**Matching a required effective electron mass within a set of crystals that contain hydrogen**

From 11 crystals that contain hydrogen, a crystal is to be identified whose effective electron mass is 0.30 mₑ, within 0.02 mₑ. The effective electron mass is obtained one candidate at a time from PBEsol calculations in CP2K. The structures entering these calculations were taken from an earlier relaxation with r2SCAN.

The table below lists the band gap of each candidate, as obtained in earlier calculations.

| candidate | band gap (eV) |
|---|---|
| NaAgH2S2 (Pm) | 1.51 |
| CaMgHN (C2) | 2.32 |
| KPH2SeO3 (Cm) | 3.82 |
| NaLiH2S2 (Pm) | 3.17 |
| KAuH2S2 (Pm) | 1.13 |
| NaAuH2S2 (Pm) | 1.05 |
| TaNbH2O6 (R3) | 2.37 |
| Na2AsPH8O10 (Pm) | 4.30 |
| Sr2Al3Ge3PbH3 (R3) | 0.39 |
| KPTeH2O3 (Cm) | 2.93 |
| NaCuH2S2 (Pm) | 1.43 |

The choice is guided by earlier results for crystals that contain hydrogen: where the band gap is larger, the effective electron mass is mostly larger as well. For TaNbH2O6, the first candidate, the calculation gives 0.64 mₑ. To lower the result, the search moves to a smaller band gap: Sr2Al3Ge3PbH3, with 0.39 eV, gives 0.24 mₑ. The last two results, joined by a straight line, point to a band gap of about 0.69 eV. The nearest candidate left is NaAuH2S2 (1.05 eV), which gives 0.25 mₑ. Since the value is too low, a candidate with a larger band gap is chosen, namely NaCuH2S2 (1.43 eV). The calculation gives 0.31 mₑ. As this agrees with the target value of 0.30 mₑ within the tolerance, this crystal is the one sought.